Target: an ionisation energy of 8.3 eV, within 0.1 eV, among 10 films with (110) faces that contain oxygen. Calculations are PBEsol in VASP, one candidate per run.

From earlier calculations I already have the band gap of each candidate:

\begin{tabular}{lrrr}
\hline
candidate & crystal structure & film & band gap (eV) \\
\hline
TaNO(110) & P2\_1/c & 7.0 Å & 1.722 \\
BaSrO2(110) & P4/mmm & 8.0 Å & 1.922 \\
Mg3ZnO4(110) & P4/mmm & 8.5 Å & 2.418 \\
Cd2As2SO6(110) & – & 11 Å, S at the surface & 1.873 \\
Zr3W2O10(110) & – & 7 Å, W at the surface & 0.300 \\
SiO2(110) & C222\_1 & 8.7 Å & 5.118 \\
Y2Si2O7(110) & C2/m & 5.4 Å & 3.748 \\
Ba2MgSO6(110) & Fm-3m & 11.0 Å & 1.248 \\
CaV2O6(110) & C2/m & 6.8 Å & 2.860 \\
CaSO4(110) & F-43m & 9.0 Å & 4.205 \\
\hline
\end{tabular}

I go by a trend among films with (110) faces that contain oxygen: a larger band gap usually comes with a higher ionisation energy.

For Cd2As2SO6(110), the first candidate, the result is 6.8 eV. Below target. Next candidate: Y2Si2O7(110), band gap 3.748 eV, which is larger. It gives 6.2 eV. Y2Si2O7(110) went the wrong way, contrary to the rule of thumb. Clearly the band gap is not the only factor. To bring the value up I chose SiO2(110), whose band gap of 5.118 eV is larger. Its result is 8.3 eV. Good enough: this crystal meets the target, and it took three runs.